The target is an effective electron mass of 0.941 mₑ for CdPbO2 (single layer), with a tolerance of 0.010 mₑ. We vary the biaxial strain in its plane and calculate each setting with rev-vdW-DF2 in VASP. Keep in mind that calculations can be run only at -2, -1, 0, +1 and +2 %, so the answer has to be one of these settings.

The search begins at 0 %, with a result of 0.763 mₑ. This is too low, and one run does not tell us which way to go, so a second run is made at -2 %. It gives 0.947 mₑ. That is close enough to the target of 0.941 mₑ, and the search stops after two runs.